## Adjusting biaxial strain in the (001) plane to set the volume per atom of ZnCdCu4Sn2S8 (C2)

The question was at which biaxial strain in the (001) plane the volume per atom of ZnCdCu4Sn2S8 (C2) reached 21.39 Å³, within 0.05 Å³. It was answered with HSE06 calculations in VASP 6.6.1. Runs were available for -2, -1, 0, +1 and +2 %, and only for these.

A first run was made at 0 %. It gave 20.87 Å³.

It is known that stretching a crystal usually gives it more volume. With the value too low, +1 % was chosen next and gave 21.13 Å³.

A linear estimate from the last two runs put the target at about +2.0 %. The run was made at +2 %, the closest setting available, and gave 21.38 Å³.

This was within the tolerance, and the search ended after three runs.